Question: at which biaxial strain in the (010) plane does the effective hole mass of WMo3S8 (Imm2) reach 0.743 mₑ, within 0.009 mₑ? We answer it with calculations using vdW-DF-C09 in SIESTA. The geometries come from an earlier relaxation with PBE+D3(BJ), not from the method used for the values. The available settings are -2, -1, 0, +1 and +2 %. There are no runs at any other setting.

The first calculation, at 0 %, yields 0.691 mₑ. Too low, and one run alone gives no direction. At +1 % the result is 0.655 mₑ. Draw a straight line through the last two points: it hits the target near -1.4 %. We take -1 %, the closest setting, and get 0.737 mₑ. This lies within the tolerance of the target, and the search is done.